Goal: a change in volume per atom of −4.239 % ± 0.300 % for LaAl2BiO6 (P4_2/mcm), by varying the pressure. Calculations: r2SCAN, the unnamed code. The calculations can be run at 4, 8, 12 and 16 GPa and at no other setting.

The run at 16 GPa comes out at −6.586 %. Since the first run, at an end setting, already gave a value that is too low, only one side is left. Next: 8 GPa, giving −3.574 %. The target lies between the results at 8 GPa and 16 GPa, so 12 GPa comes next and gives −5.139 %. Between neighbouring settings 8 GPa and 12 GPa the result passes −4.239 % without coming within the tolerance. Best: 8 GPa, −3.574 %. Interpolated estimate: about 9.7 GPa.